Calculations with PBEsol in the unnamed code were used to find the thickness of a film with (100) faces at which the surface energy of FeAs2 (Pnnm) came to 1.348 J/m², to within 0.050 J/m². Runs were available for 5.2, 7.9, 10.5 and 13.1 Å, and only for these.

A first run was made at 13.1 Å. It gave 2.388 J/m².

Next came 10.5 Å, which gave 2.381 J/m². It was chosen because the first run, made at an extreme setting, had given a value that was too high, leaving settings on one side only.

The last step went the right way but not far enough, so 7.9 Å, further on, was run next. It gave 2.362 J/m².

Since the last step had not gone far enough, the search continued to 5.2 Å. The result was 1.365 J/m².

The result lay within the tolerance of the target, so no further runs were made.